The search looks for the biaxial strain in its plane that brings the film height of InS (single layer) to 3.135 Å within 0.004 Å, using r2SCAN calculations in VASP 6.6.1. Runs are possible only at -1, -0.5, 0, +0.5 and +1 %.

The first run, at 0 %, gives 3.098 Å.

To find the direction from a result that is too low, a second run is made at -0.5 %, giving 3.122 Å.

Drawing a straight line through the last two runs puts the target at about -0.77 %. The run at -1 %, nearest to it, gives 3.144 Å.

Neither of the neighbouring settings -1 % and -0.5 % gives a result within the tolerance, although 3.135 Å lies between their results. The nearer result is that of -1 %, 3.144 Å. The target would be reached at about -0.80 % on a straight line between them.